For Mg2Zn3CdSe6 (P3m1), the question was at which biaxial strain in the (11-20) plane its minimum direct gap would equal 1.043 eV, to within 0.001 eV. Runs with PBEsol in VASP 6.6.1 were made to answer it. The calculations were restricted to the settings -1, -0.5, 0, +0.5 and +1 %, and no other values were accessible.

Starting at 0 %, the first result was 1.041 eV. Too low a value had been obtained, and with only one run the direction was unclear. At +1 %, the second run gave 0.942 eV. The result had moved away from the target, and the next run, at -0.5 % on the other side, gave 1.043 eV. The result lay within the tolerance of the target, so the search for 1.043 eV was complete after three runs.

Each run described above appears in the table below, ordered by when it was made.

| strain (%) | minimum direct gap (eV) |
|---|---|
| 0 | 1.041 |
| 1 | 0.942 |
| -0.5 | 1.043 |